### Finding a crystal with a given shear modulus among crystals of space group Cm

We had 9 crystals of space group Cm and wanted one with a shear modulus of 85.92 GPa, give or take 4.00 GPa. Each candidate took its own MACE-MPA-0 calculation in MACE, one after the other.

Earlier calculations had already given us the mean nearest-neighbour distance of all the candidates. They are listed here.

| candidate | mean nearest-neighbour distance (Å) |
|---|---|
| FeCo3B4 | 1.98 |
| Co2Ni3Cu | 2.46 |
| AlGa2In2SbAs4 | 2.54 |
| Ca2Mg4Bi3As | 2.90 |
| MgZn3Se4 | 2.50 |
| HfTi3VN5 | 2.09 |
| In3Au2PdSn6 | 2.87 |
| ScAl4InN6 | 1.94 |
| Zr2V2SeS7 | 2.41 |

The choice was guided by earlier results for crystals of space group Cm, where those with a larger mean nearest-neighbour distance mostly had a lower shear modulus. Our first calculation was for AlGa2In2SbAs4 and gave a shear modulus of 25.43 GPa. That was too low, so the next crystal had a smaller mean nearest-neighbour distance. It was HfTi3VN5, with 2.09 Å, and it gave 136.26 GPa. Since the result was above the target, we moved to a larger mean nearest-neighbour distance and took Co2Ni3Cu (2.46 Å), which gave 84.78 GPa. So this crystal was the one, and the search ended.